We search for the biaxial strain in the (001) plane that brings the minimum direct gap of Hf2SiGeO8 (I-4) to 6.86 eV ± 0.02 eV. All runs use HSE06@PBE in GPAW 26.7.0. The geometries used here come from a prior PBEsol relaxation. The available settings are -0.8, 0, +0.8 and +1.6 %. No other settings can be run.

The search begins at 0 %, which gives 6.73 eV. Too low. A second run at +0.8 % is needed to see the trend. It gives 6.58 eV. Drawing a straight line through the last two results gives about -0.69 %. At -0.8 %, the nearest setting, the result is 6.86 eV. The target is met within the tolerance, and the search is complete.